Which of 11 crystals that contain tungsten has a maximum zone-centre phonon frequency without LO shift of 706.7 cm⁻¹, within 20.0 cm⁻¹? The maximum zone-centre phonon frequency without LO shift is calculated with PET-OMAD-S in UPET, one candidate at a time.

The mean atomic mass of each candidate is already known:

```
candidate        mean atomic mass (u)
V2WN3 (P-62c)                    54.6
WMo3N4 (P2/m)                    66.0
Hf2W3N5 (R-3m)                   97.9
Ta2NbW3 (Cmmm)                  167.7
NbW (CsCl type)                 138.4
HfWO5 (Cm)                       63.2
NbW2CN2 (Amm2)                   83.4
HfPdWSi (Pmmm)                  124.2
Nb2W3 (Fmmm)                    147.5
Ta2WMoN4 (P3m1)                  87.2
WPbSe4 (I4_1/a)                 117.8
```

Earlier results for crystals that contain tungsten show that those with a higher mean atomic mass mostly have lower values of maximum zone-centre phonon frequency without LO shift. This guides the choice.

Calculated first, Hf2W3N5 gives 567.5 cm⁻¹.

The value is too low, so NbW2CN2 is tried next for its lower mean atomic mass of 83.4 u. It gives 657.0 cm⁻¹.

By a straight line through the last two points, the target lies at a mean atomic mass near 75.3 u. The closest candidate left, WMo3N4 at 66.0 u, yields 628.5 cm⁻¹.

Against the rule of thumb, WMo3N4 moved the result away from the target. The mean atomic mass alone does not decide, and the search continues. Since the value is too low, I choose a crystal with a lower mean atomic mass, namely V2WN3 at 54.6 u. Its result is 694.7 cm⁻¹.

That meets the target of 706.7 cm⁻¹, and the search stops after four runs.